### What share of Cr replaced by W brings Cr (bcc) to the wanted density

We look for the share of Cr replaced by W that brings the density of Cr (bcc) to 7.9 g/cm³, allowing a deviation of 0.6 g/cm³. Each run uses PBEsol in Quantum ESPRESSO. Keep in mind that the crystal can be computed at 0, 25, 50, 75 and 100 % only.

A first run is made at 100 %, and it gives 19.5 g/cm³. Next comes 75 %, which gives 17.1 g/cm³. It is chosen because the first run, made at the extreme setting, gave a value that was too high, so only settings on the opposite side are left to try. Since the last step helped but fell short, the next run goes further, to 50 %, and gives 14.6 g/cm³.

The result improved without reaching the target. Continuing in the same direction to 25 % yields 11.4 g/cm³. We are moving the right way but have not arrived yet, so we continue to 0 %. The result is 7.8 g/cm³. Since this value lies within the tolerance, no further run is needed. Interpolated between the runs, the value would equal 7.9 g/cm³ at about 0.7 %.